Which pressure gives OsO2 (rutile) a bulk modulus of 338 GPa, within 2 GPa? Runs with PBEsol in VASP settle it. The available settings are 0, 2.5, 5 and 7.5 GPa, and no others.

The run at 0 GPa comes first and returns 314 GPa.

An extreme setting was tried first. Its result falls short of the target, which leaves settings on one side only. Next: 5 GPa, with 338 GPa.

That meets the target 338 GPa within the tolerance. Search complete after two runs.